The strain along [0001] under uniaxial stress at which the band gap of GaInN2 (R-3m) comes to 0.51 eV, within 0.01 eV, is sought. Calculations were performed with PBEsol in VASP. No settings other than 0, +1, +2 and +3 % were considered in the calculations.

A first run is made at +1 %. It gives 0.49 eV. The value is too low. Since one run does not show which way to go, a second run is made at +2 %. It gives 0.41 eV. As the last step led away from the target, 0 % is tried instead, on the other side, giving 0.51 eV. This value lies within the tolerance, so the search was concluded after three runs.